Here we have 8 crystals that contain titanium. We want one whose band gap is 2.818 eV, give or take 0.100 eV. The runs use RPBE in SIESTA 5.4.2, one candidate at a time.

The mean nearest-neighbour distance of every candidate is known from earlier calculations. Here they are.

```
candidate         mean nearest-neighbour distance (Å)
Ti3TaSi8 (Pmm2)                                2.5266
HfTiNi2O6 (R3)                                 1.9873
TiWO5 (Pm)                                     1.8725
TiCu2W (Pmm2)                                  2.6841
Ti3GeO8 (P3)                                   1.8060
HfTiO4 (I-4m2)                                 2.0122
ZrTi3N4 (Pm-3m)                                2.1930
HfTi2SnO8 (Imm2)                               1.9939
```

For crystals that contain titanium, earlier results link mean nearest-neighbour distance and band gap. Where the mean nearest-neighbour distance is larger, the band gap is mostly smaller. This helps us pick candidates.

The search begins with Ti3TaSi8, which gives 0.000 eV. Too low. We need a smaller mean nearest-neighbour distance, so we take TiWO5 (1.8725 Å). It gives 1.097 eV. The result is too low. A crystal with a smaller mean nearest-neighbour distance should help. We choose Ti3GeO8, at 1.8060 Å, and get 3.567 eV. No crystal was found. The wanted mean nearest-neighbour distance lies between 1.8060 Å and 1.8725 Å, judging by the results and the rule that guided the search. The untried candidates all fall outside this range. The closest was Ti3GeO8, with 3.567 eV.